The search concerns FeS (P4/nmm) and asks which biaxial strain in the (001) plane brings its Fermi velocity to 2.955 ×10⁵ m/s, within 0.009 ×10⁵ m/s. The answer is obtained from LDA calculations in FLEUR. Prior to these calculations, the structures had been relaxed with PBE+D3(BJ). Calculations are available only at -0.8, 0, +0.8 and +1.6 %.

At +1.6 %, the starting point, the calculation gives 2.887 ×10⁵ m/s. A value that is too low at the very edge of the range leaves only one direction open. Accordingly, +0.8 % is tried next, with a result of 2.952 ×10⁵ m/s. With this result inside the tolerance, the search is complete after two runs.